# Finding the pressure that gives MgSiN2 (I-42d) a chosen lattice parameter c

In this search, the setting that changes is the pressure, and the goal is a lattice parameter c of 8.015 Å for MgSiN2 (I-42d), within 0.009 Å. All runs use PBE in VASP. It helps to keep in mind that the calculations cover just 0, 2.5, 5 and 7.5 GPa, and nothing beyond these settings.

The search opens at 0 GPa, with a result of 8.078 Å. With the current result too high, physics offers a clear hint: pressure usually shortens the lattice parameters. Following that hint, the search moves to 5 GPa, which gives 7.959 Å. Following a straight line through the latest two runs leads to roughly 2.6 GPa. At 2.5 GPa, the closest setting, the value is 8.019 Å. The value now falls within the accepted range around the target, so the search is complete after three runs.